For Ni8Si3Ge (Pm), I look for the strain along [001] under uniaxial stress that brings the volume per atom to 10.74 Å³, with a tolerance of 0.01 Å³. Each run is a PET-OMAD-S calculation in UPET 0.3.1. The settings at which I am able to carry out runs are -3.6, -2.4, -1.2 and 0 %.

A run at −2.4 % comes first, and it yields 10.77 Å³. My result is too high at this point. Since stretching a crystal usually gives it more volume, the next setting should be −3.6 %. It gives 10.74 Å³. That meets the tolerance, and the search is complete.